## Search over pressure for a target change in volume per atom of Ti3C2 (P6_3/mmc)

The pressure is sought at which the change in volume per atom of Ti3C2 (P6_3/mmc) comes to −2.080 %, to within 0.100 %. Runs use GFN1-xTB with tblite. Calculations are available only at 2, 4, 6 and 8 GPa.

A first calculation at 2 GPa yields −1.101 %. A value above the target at the end of the range leaves only one direction open. The run with 6 GPa comes next and gives −3.102 %.

A linear estimate through the last two points gives about 4.0 GPa, so the next run is at 4 GPa. It yields −2.124 %. With this run the target of −2.080 % is reached within the tolerance, after three runs in all.